Calculations with UPET, using PET-OMAD-S, are employed to determine the pressure at which the lattice parameter c of TiSnN2 (R-3m) equals 17.254 Å to within 0.020 Å. Calculations are, however, available only at 0, 5, 10 and 15 GPa, so the answer must be drawn from these settings alone.

The first run, at 5 GPa, gives 17.406 Å. 10 GPa is the setting taken next. The reasoning is straightforward: the value is at present too high, and pressure usually shortens the lattice parameters. At 10 GPa the calculation gives 17.241 Å. This agrees with the target of 17.254 Å to within the tolerance, and the search ends after two runs. By interpolation, the setting that gives precisely 17.254 Å is about 9.61 GPa.